### Setting biaxial strain in the (0001) plane to reach a chosen mean nearest-neighbour distance in YCrO3 (R-3c)

The mean nearest-neighbour distance of YCrO3 (R-3c) is to be brought to 2.008 Å, within 0.001 Å, by adjusting the biaxial strain in the (0001) plane. All runs use PBE in VASP. The admissible settings are limited to -1.5, -1, -0.5 and 0 %.

The search begins at -0.5 %, which gives 2.019 Å.

At this stage the result is too high. It is known that stretching a crystal usually moves its atoms apart. The search therefore moves to -1.5 %, where the value is 2.008 Å.

This meets the target within the tolerance. The search concludes after two runs.